At what biaxial strain in the (001) plane would the volume per atom of WMoSi4 (P2) reach 13.58 Å³, within 0.03 Å³? Calculations with PET-OMat-S in UPET were used to find out. Only a fixed set of settings was available for the simulations: -1, 0, +1 and +2 %.

Starting at +1 %, the calculation returned 13.76 Å³.

With the current value too high, the search drew on a basic fact: stretching a crystal usually gives it more volume. Following it, the next run was made at −1 % and gave 13.37 Å³.

The last two runs, joined by a straight line, pointed to roughly +0.1 %. At 0 %, the closest setting on offer, the result was 13.57 Å³.

That was close enough to 13.58 Å³, and the search ended after three runs.